## Locating a target density of states near the Fermi level within a set of films that contain niobium

Among 9 films that contain niobium, we searched for one with a density of states near the Fermi level of 0.858 states/eV per atom, within 0.020 states/eV per atom, calculating one candidate at a time with Quantum ESPRESSO 7.5 at the PBE level. From earlier calculations, the mean nearest-neighbour distance is available for all candidates. These values are listed below.

```
candidate       crystal structure                    film  mean nearest-neighbour distance (Å)
HfTa2NbO8(010)               Imm2                  10.5 Å                               1.9764
TiNbN2(11-20)                P3m1                   6.4 Å                               1.9378
NbAl3Pt2(110)              Pmc2_1                  11.2 Å                               2.5382
NbPd3(100)                 I4/mmm                   7.9 Å                               2.6754
NbP(11-20)                WC type                  11.6 Å                               2.5102
TaNbC2(0001)                    –  9 Å, Ta at the surface                               2.0996
TiNbO4(100)                 I-4m2                   5.9 Å                               1.9101
TiTaNbC3(110)                I4mm                   4.4 Å                               2.1455
NbW(010)                     Cmmm                   9.1 Å                               2.7423
```

For films that contain niobium, earlier results indicate that the density of states near the Fermi level is mostly higher where the mean nearest-neighbour distance is larger. We use this to guide the choice. We began with TiNbO4(100), whose density of states near the Fermi level comes out as 0.319 states/eV per atom. Being too low, this led us to a candidate with a larger mean nearest-neighbour distance, namely NbW(010) (2.7423 Å), for which the calculation gives 0.855 states/eV per atom. The search therefore ends with this crystal, which is the one that was sought.